## Setting the lattice parameter a of GeTe (R3m) by pressure

The goal is the pressure at which GeTe (R3m) has a lattice parameter a of 4.13 Å, to within 0.01 Å. Each run uses PBEsol in VASP 6.6.1. Calculations can be done for 0, 1.5, 3 and 6 GPa and for no other setting.

We start at 3 GPa and get 4.10 Å. Current value: too low. Because pressure usually shortens the lattice parameters, we move to 0 GPa. Result: 4.16 Å. By a linear estimate, the target lies at about 1.5 GPa. The closest available setting is 1.5 GPa, and it gives 4.13 Å. That is within the tolerance, so no further run is needed. Total: three runs.